We searched among 11 crystals that contain sulfur for one with a band gap of 3.231 eV, within 0.100 eV, calculating the band gap with HSEsol in the unnamed code for one candidate at a time. The geometries underlying these results were relaxed with r2SCAN in a preceding step. As a guide to the search, the table below lists the mean atomic mass of each candidate, which is already known.

| candidate | structure | mean atomic mass (u) |
|---|---|---|
| Yb2SeS | P4/mmm | 114.28 |
| SnS2 | I-42d | 60.94 |
| ZnS | P6_3mc | 48.72 |
| GeSb2S4 | I-4m2 | 63.48 |
| Hf4TeSe2S5 | Cm | 96.65 |
| Cd3TeS2 | P3m1 | 88.16 |
| In4CdSb4S | R3m | 109.08 |
| Mg2Zn2CdS5 | Imm2 | 45.21 |
| Mg2SeS | I-42d | 39.91 |
| Ca2MgS3 | Cc | 33.44 |
| ZnS | zinc blende | 48.72 |

Earlier results for crystals that contain sulfur link a higher mean atomic mass to a smaller band gap in most cases, and this tendency served as a guide in choosing among them.

1. The initial calculation, for Yb2SeS, gives 0.714 eV.
2. As the value lies below the target, the search continued with GeSb2S4, which has a lower mean atomic mass of 63.48 u and gives 0.000 eV.
3. Against the rule of thumb, GeSb2S4 yields a value further from the target, so the mean atomic mass alone cannot account for the trend. We continued with the candidates still left. As the value lies below the target, the search continued with Ca2MgS3, which has a lower mean atomic mass of 33.44 u and gives 4.362 eV.
4. A straight line through the last two results puts the target at a mean atomic mass of about 41.23 u. Of those left, Mg2SeS comes nearest (39.91 u), and it gives 3.821 eV.
5. The value exceeds the target, and we therefore selected ZnS (P6_3mc), whose mean atomic mass of 48.72 u is higher. Its calculation gives 3.261 eV.

With agreement within the tolerance, this crystal is the one sought, found after five runs.